### Finding the biaxial strain in the (100) plane at which HfTiS4 (I-4m2) reaches a wanted density

At which biaxial strain in the (100) plane does the density of HfTiS4 (I-4m2) reach 4.470 g/cm³, within 0.005 g/cm³? We answer this with PBE calculations in CP2K. Runs can be performed at 0, +0.5, +1 and +1.5 %, but not at any intermediate setting.

We start at 0 %, which gives 4.508 g/cm³. Because stretching a crystal usually lowers its density, a value that is too high points toward +1 %. That run gives 4.435 g/cm³.

Fitting a straight line to the last two runs gives about +0.52 %. Running at +0.5 %, the nearest setting, yields 4.471 g/cm³. This matches the target of 4.470 g/cm³ within the tolerance, so the search ends.